Using PET-OMat-S in UPET, the volume per atom was computed candidate by candidate to find, among 13 crystals of four elements, one at 33.299 Å³ within 0.900 Å³. The mean atomic mass, already known for every candidate, is listed in the following table.

```
candidate            mean atomic mass (u)
Pd3Pt2IrSi3 (Pm)                   109.54
YScIn2N4 (Fmmm)                     52.44
GaB2PN2 (P3m1)                      25.06
ZnCdHgTe3 (Cc)                     126.86
Mg4Te2SeS (Pm)                      57.93
NbWMoSi6 (Fmm2)                     60.13
Sc2V2SiGe (P4mm)                    48.75
Sr3Hf3In2C2 (P-4m2)                105.20
Mn2NiAuSb2 (P-62m)                 101.51
TiNbCN (R3m)                        41.70
Mn3FeNiPd3 (Imm2)                   74.83
Al6CoRhRu4 (P4mm)                   60.67
Sn2Pb3Te4Se (R3m)                  144.84
```

Previous results on crystals of four elements showed the mean atomic mass and the volume per atom mostly rising together, those with a higher mean atomic mass having a larger volume per atom. This guided the search.

For Pd3Pt2IrSi3, calculated first, the volume per atom came out as 14.671 Å³.

The value lay below the target, and the search moved to a higher mean atomic mass. The candidate Sn2Pb3Te4Se, with a mean atomic mass of 144.84 u, gave 33.304 Å³.

The search among crystals ended here, as this candidate matched the target within the tolerance.